# Target mean nearest-neighbour distance of Al2O3 (C2/m) via control of share of Al replaced by Ga

This search determines the share of Al replaced by Ga that brings the mean nearest-neighbour distance of Al2O3 (C2/m) to 1.848 Å, within 0.004 Å. Calculations use PBEsol and are performed in VASP 6.6.1. Runs are available only at the following settings: 0, 25, 50, 75 and 100 %.

The initial calculation at 25 % yields 1.818 Å.

The value is too low, and the direction of change is not yet known. A second run at 0 % gives 1.792 Å.

From a linear estimate the target lies at about 54 %. At 50 %, the nearest available setting, the value is 1.847 Å.

This value lies within the tolerance around the target of 1.848 Å, so the search stops here.